Search over share of Ga replaced by Ge for a target maximum gap near the Fermi level of Ga4Te2SeS (sheet)

This section records a search for the share of Ga replaced by Ge at which the maximum gap near the Fermi level of Ga4Te2SeS (sheet) equals 1.394 eV to within 0.040 eV. All runs used LDA in GPAW 26.7.0. I had relaxed the crystal structures with PBEsol before these calculations. I can only run the calculation at the following settings: 0, 6.25, 12.5 and 25 %.

My first run was at 12.5 %, and the result is 0.773 eV. That is too low, and one run does not show which way to go, so I made a second run at 25 %. It gives 0.366 eV.

The step took the result away from the target, so I tried 6.25 % instead, which gives 1.279 eV. The last step went the right way but not far enough, so I ran 0 %, further on. It gives 1.482 eV. The search ends here without a match. 0 % and 6.25 % are neighbours among the available settings, and 1.394 eV lies between their results. Neither result is within the tolerance. Of the two, 0 % comes closest with 1.482 eV. A linear interpolation places the target at about 2.7 %.